# Finding a crystal with a given mean nearest-neighbour distance among crystals of three elements

The task is to find, among 15 crystals of three elements, a crystal whose mean nearest-neighbour distance is 2.50 Å. A deviation of 0.03 Å is allowed. The calculations use PBEsol in VASP, one crystal after another.

For every candidate we already know the mean atomic mass. The table gives it.

| candidate | mean atomic mass (u) |
|---|---|
| Ca2SnSb (Amm2) | 80.2 |
| Si3Ge2Sn5 (R3m) | 82.3 |
| Zn2HgTe3 (P3m1) | 119.0 |
| K2PdS2 (Immm) | 49.7 |
| TaMoC2 (P-3m1) | 75.2 |
| Hf2AlC3 (P-3m1) | 70.0 |
| Fe3NiSi (P2_13) | 50.9 |
| SrTiO3 (P3m1) | 36.7 |
| Al6AsP5 (C222) | 32.6 |
| Mn2Ni9Pt (Cmmm) | 69.4 |
| TbYZn4 (P6/mmm) | 84.9 |
| Zr3CrN4 (Pm-3m) | 47.7 |
| CoNiPt (P4/nmm) | 104.2 |
| CoNiW4 (R-3m) | 142.2 |
| GeSnTe2 (P2/m) | 111.6 |

Earlier results for crystals of three elements show that those with a higher mean atomic mass mostly have a larger mean nearest-neighbour distance. We use this to choose the next candidate.

First we calculate Fe3NiSi. This gives 2.36 Å.

This is too low. So we pick a crystal with a higher mean atomic mass: Mn2Ni9Pt, with 69.4 u. It gives 2.47 Å.

This is the crystal sought. We found it after two runs.